## A target effective electron mass among crystals that contain aluminium

Which of 8 crystals that contain aluminium has an effective electron mass of 1.01 mₑ, within 0.01 mₑ? The effective electron mass is calculated with LDA in FLEUR for one candidate at a time. All structures had first been relaxed with PBE+D3(BJ). Listed below is the band gap of each candidate, taken from earlier calculations.

| candidate | structure | band gap (eV) |
|---|---|---|
| AlGaO3 | R3m | 1.86 |
| YAlO3 | P3m1 | 2.77 |
| AlCl3 | C2/m | 4.88 |
| MgAl2Se2S2 | R-3m | 2.10 |
| LaAlTe3 | P3m1 | 0.46 |
| Al2SeS | R3m | 1.16 |
| Al2Ga2Te2SeS | P3m1 | 0.59 |
| AlInO3 | R3m | 0.47 |

For crystals that contain aluminium, earlier results indicate that the effective electron mass is mostly larger where the band gap is larger. The search uses this as a guide.

To begin with, AlGaO3 is calculated and yields 0.30 mₑ.

Next, because the value is too low, comes AlCl3, whose band gap of 4.88 eV is larger. Its result is 1.00 mₑ.

The crystal thus meets the target within the tolerance, and the search ended.